# Screening films with (110) faces by ionisation energy

Among 8 films with (110) faces, we seek one with an ionisation energy of 4.99 eV within 0.10 eV. The calculations use r2SCAN as implemented in VASP, one candidate at a time. Before computing these properties, we relaxed each structure with PBEsol. The table gives the band gap of the candidates, taken from earlier calculations.

```
candidate	crystal structure	film	band gap (eV)
SiGeO4(110)	I4_1md	4.3 Å	3.68
KTi2AlO6(110)	Amm2	6.4 Å	0.72
Si(110)	C2/m	13.9 Å, H-capped	1.25
ZrO2(110)	–	7 Å, Zr at the surface	3.78
SnC(110)	zinc blende	7.1 Å, H-capped	2.45
YScN2(110)	P4/mmm	9.4 Å	0.44
AlB2N3(110)	–	8 Å, Al at the surface	0.33
GeS2(110)	I-42d	9.8 Å	2.31
```

Earlier results for films with (110) faces show that a larger band gap mostly goes with a higher ionisation energy. This trend guides the choice of candidates. SiGeO4(110) is calculated first. The result is 9.09 eV. The result is too high. We therefore pick a crystal with a smaller band gap: YScN2(110), at 0.44 eV. It gives 3.23 eV. A straight line through the last two results puts the target at a band gap of about 1.41 eV. Among the remaining candidates, Si(110) comes nearest, at 1.25 eV. It gives 4.84 eV. The result undershoots. A larger band gap should help, so we take GeS2(110) (2.31 eV). It returns 6.91 eV. The search ends without a match. The results so far and the search rule place the wanted crystal at a band gap between 1.25 eV and 2.31 eV. No untried candidate has a band gap in that range. The closest result was that of Si(110), at 4.84 eV.